The question was at which share of Ga replaced by In the lattice parameter b of Ga4SbAs2P (Pm) reaches 4.082 Å, to within 0.020 Å. I've tried to answer it with MACE-MPA-0 calculations in MACE 0.3.16. We can run at 0, 25, 50, 75 and 100 %, but not at anything in between or beyond those.

I started at 75 %, which gave 4.338 Å. That is above the target. To see which way the value moves, a second run was needed, and at 25 % it gave 4.156 Å. Fitting a straight line to the last two runs points to about 5 %. The run at 0 %, as close to that as the settings allow, gave 4.082 Å. That falls within the tolerance, so no further runs were needed.